Finding the strain along [110] under uniaxial stress at which GaPd5As (P4/mmm) reaches a target transverse strain

We look for the strain along [110] under uniaxial stress that brings the transverse strain of GaPd5As (P4/mmm) to -0.30 % (tolerance 0.03 %), using PBEsol in VASP. Runs are possible only at -1, -0.5, +0.5 and +1 %.

A run at +0.5 % opens the search with -0.15 %.

Because a crystal that is stretched in one direction usually shrinks across it, a value that is too high calls for a step toward +1 %. That run yields -0.31 %.

That is within the tolerance. The search ends after two runs.

The runs, interpolated, place exactly -0.30 % at roughly +0.969 %.